# Crystals of space group P4/mmm that contain platinum: screening for a target density

Our aim is a crystal with a density of 9.833 g/cm³, within 0.300 g/cm³, among 13 crystals of space group P4/mmm that contain platinum. We calculate candidates one after the other with SevenNet-l3i5 in SevenNet.

We already know the mean atomic mass of all candidates, as the following table shows.

```
candidate,mean atomic mass (u)
ZnCd2Pt,121.32
Fe8Co7Pt,65.90
MnNi6Pt,75.27
Na2ZnPt,76.61
FePt3,160.27
PdPt,150.75
NiPtRu2,113.98
Ni9PdPt2,85.40
Al4Co2NiPt,59.95
FePd6Pt,111.18
Mn2Ni5Pt,74.80
InPt5P,160.17
Fe2Ni5Pt,75.03
```

For crystals of space group P4/mmm that contain platinum, earlier results show that the density mostly rises with the mean atomic mass, with a higher mean atomic mass giving a higher density. This steers the search.

First we calculate MnNi6Pt and obtain 10.890 g/cm³. The result is too high, so we move to a crystal with a lower mean atomic mass: Fe8Co7Pt, with 65.90 u. It gives 9.805 g/cm³. The result identifies this crystal as the one sought, which completes the search.